The question addressed here is which of 11 crystals that contain aluminium has a longitudinal speed of sound of 7.30 km/s, within 0.10 km/s. The longitudinal speed of sound is calculated with SevenNet-0 in SevenNet, one candidate at a time. For all candidates, the mean atomic mass is available beforehand. The values are as follows.

```
candidate     structure  mean atomic mass (u)
Al5CoCuPt2Ir         Pm                  84.0
LuAlGaInO6           Cm                  48.2
TiTa2Al9           C2/m                  54.4
ZnCrAlFe           P4mm                  50.1
Al2CuPtRu2         P4mm                  85.8
MgZnAl4O8         F-43m                  23.3
TiTaAl2            Pmmm                  70.7
Al2GaN3            P3m1                  27.6
Al2In2BP5            Cm                  44.9
Al3Ga2As5           R3m                  59.5
YScAlInN4            Cm                  41.5
```

Within crystals that contain aluminium, earlier results show a lower longitudinal speed of sound mostly accompanying a higher mean atomic mass, which guides the selection.

The first candidate is Al2GaN3, whose longitudinal speed of sound comes out as 8.81 km/s.

The result lies above the target. Moving to a higher mean atomic mass, the next candidate is LuAlGaInO6, at 48.2 u, and it gives 5.23 km/s.

A straight line through the last two results puts the target at a mean atomic mass of about 36.3 u. Of those left, YScAlInN4 comes nearest (41.5 u), and it gives 7.28 km/s.

This crystal is the one looked for, and no further candidates need to be examined.